### Matching a required density of states near the Fermi level within crystals of space group P4/mmm that contain nickel

Which of 8 crystals of space group P4/mmm that contain nickel has a density of states near the Fermi level of 1.087 states/eV per atom, within 0.020 states/eV per atom? The density of states near the Fermi level is calculated with WC in GPAW, one candidate at a time. All calculations used structures relaxed earlier with PBE. Known mean atomic mass of the candidates:

```
candidate  mean atomic mass (u)
MnFe2Ni3                     57
FeNi                         57
ZnAlNi6C2                    47
Mn2FeNi                      56
Mn2CoNi                      57
MnNi2Mo                      67
Fe2CoNi                      57
AlCdNi6C2                    52
```

Earlier results for crystals of space group P4/mmm that contain nickel show that a higher mean atomic mass mostly goes with a higher density of states near the Fermi level. This guides the choice of candidates.

The search starts with ZnAlNi6C2, which gives 0.535 states/eV per atom. The value falls short of the target, so the next candidate has a higher mean atomic mass. MnFe2Ni3, at 57 u, gives 1.077 states/eV per atom. This meets the target within the tolerance, so the search ends here with this crystal.